Control of the lattice parameter b of NiSi (Pnma) through the share of Ni replaced by Au

This section determines the share of Ni replaced by Au at which NiSi (Pnma) has a lattice parameter b of 3.355 Å, to within 0.005 Å, using SevenNet-l3i5 calculations in SevenNet. I could run the calculations only at the following settings: 0, 6.25, 12.5 and 25 %.

The starting point was 25 %, where the value came out as 3.467 Å. At the extreme setting used first, the result came out too high. This left settings on one side only, and the following run, at 12.5 %, gave 3.377 Å. The direction was correct, the distance not. At 0 %, further along, the result was 3.357 Å. With this value inside the tolerance, I ended the search, having made three runs.